Calculations with SevenNet-l3i5+D3(BJ) in SevenNet 0.13.0 were made to find at which biaxial strain in its plane the film height of PtSnS4 (single layer) would come to 2.87 Å, with a tolerance of 0.01 Å. No settings other than 0, +1.2, +2.4 and +3.6 % could be used for the runs.

The first run, at +3.6 %, gave 2.77 Å.
A value that was too low came from the first run, which had used the outermost setting. This left settings on a single side, and the run with +2.4 % that came next gave 2.81 Å.
The previous step had fallen short of the target while going in the right direction, so 0 % was taken next. It gave 2.91 Å.
A straight line through the two most recent runs met the target at roughly +1.0 %. Since +1.2 % was the nearest available setting, it was taken next. It gave 2.86 Å.
Since the value was within the tolerance, the search concluded, having required four runs in all.